Search among 14 crystals of three elements for a longitudinal speed of sound of 2.72 km/s, tolerance 0.20 km/s. Each candidate run separately with PBE in the unnamed code. Earlier calculations give the mean nearest-neighbour distance of each candidate. They are listed below.

```
candidate     structure  mean nearest-neighbour distance (Å)
Li4MgHg3          Im-3m                                 2.88
Be3HgO4           I-42m                                 1.77
AlInO3              R32                                 1.99
Co3IrSi4             R3                                 2.34
MgAuSn     half-Heusler                                 2.82
Sc6AlN7            C2/m                                 2.19
Ti3SnO8            C222                                 1.95
MgMnO3              R-3                                 1.93
TaAgO3            Fd-3m                                 2.13
TiAlCu2            P4mm                                 2.57
ZrTiGe             Cmcm                                 2.69
InCu2Sb           P-6m2                                 2.63
ScHfN2           P4/nmm                                 2.22
SrSn3Te4          Pm-3m                                 3.25
```

We pick using a trend seen before in crystals of three elements. Those with a larger mean nearest-neighbour distance mostly have a lower longitudinal speed of sound. The trend is not assumed beyond crystals of three elements.

1. InCu2Sb first. Result: 3.89 km/s.
2. Too high. Next comes MgAuSn, whose mean nearest-neighbour distance is larger at 2.82 Å. Its result is 3.55 km/s.
3. Over target, so larger mean nearest-neighbour distance next. Candidate Li4MgHg3, mean nearest-neighbour distance 2.88 Å. Result: 2.68 km/s.

So this crystal meets the target of 2.72 km/s. Search finished after three runs.